### Screening crystals of space group Pm by density

I looked for one of 14 crystals of space group Pm with a density of 7.2 g/cm³ within 0.2 g/cm³, calculating the candidates one by one with SevenNet-l3i5 in SevenNet 0.13.0. For guidance, the table below gives the known mean atomic mass of each candidate.

<table>
<tr><th>candidate</th><th>mean atomic mass (u)</th></tr>
<tr><td>Ni3Pd2PtSi2</td><td>80.02</td></tr>
<tr><td>BaHgSeO</td><td>108.22</td></tr>
<tr><td>TaCo3Ru3Mo</td><td>94.61</td></tr>
<tr><td>MgZn3O4</td><td>35.56</td></tr>
<tr><td>HfSi4GeN8</td><td>33.97</td></tr>
<tr><td>Si2Ge11Sn3</td><td>75.70</td></tr>
<tr><td>MgZn2CdO4</td><td>41.43</td></tr>
<tr><td>ZrHf2SiO8</td><td>50.36</td></tr>
<tr><td>AlIn2BN4</td><td>40.43</td></tr>
<tr><td>Cd3HgPd3Sn</td><td>121.97</td></tr>
<tr><td>Si3GeC2N8</td><td>20.93</td></tr>
<tr><td>ZrHf2TiO8</td><td>52.01</td></tr>
<tr><td>Si3Ge3Sn2</td><td>67.45</td></tr>
<tr><td>Zn6AlGa3O12</td><td>37.29</td></tr>
</table>

Within crystals of space group Pm, earlier results point to a higher density for those with a higher mean atomic mass in most cases, so I used that as a guide.

The search began with ZrHf2TiO8, giving 7.5 g/cm³. Too high, so I moved to a crystal with a lower mean atomic mass, namely ZrHf2SiO8 (50.36 u), which gave 7.3 g/cm³. So this is the crystal in question, and the search ended after two runs.